# Searching crystals of three elements for a chosen effective hole mass

Here the target is an effective hole mass of 1.99 mₑ, within 0.07 mₑ. There are 13 crystals of three elements to choose from. We work through them one at a time with LDA in GPAW 26.7.0. The geometries come from an earlier relaxation with PBE. From earlier calculations we have the minimum direct gap of all candidates. The table lists them.

| candidate | structure | minimum direct gap (eV) |
|---|---|---|
| MgGeP2 | I-42d | 1.399 |
| SnSiO4 | C2 | 2.325 |
| ZnGa2Te4 | I-4 | 0.862 |
| Zr3HfO8 | Immm | 3.503 |
| Si4GeC5 | P3m1 | 3.030 |
| Ga5InP6 | Cm | 0.906 |
| SiGeO4 | P-42_1m | 2.497 |
| Be3HgS4 | P3m1 | 0.836 |
| TiSiO4 | Pnc2 | 2.613 |
| Al4PN3 | Pm | 0.465 |
| AlAgTe2 | I-42d | 0.835 |
| Si3Ge3N8 | Pm | 3.147 |
| ZnPb2Cl6 | I4/mmm | 2.465 |

For crystals of three elements, earlier results link minimum direct gap and effective hole mass. Where the minimum direct gap is larger, the effective hole mass is mostly larger too. That steers the search. First up is AlAgTe2, with a result of 0.21 mₑ. The value falls short. We choose Zr3HfO8 next, since its minimum direct gap, 3.503 eV, is larger. It gives 1.99 mₑ. This crystal meets the target of 1.99 mₑ. The search is complete.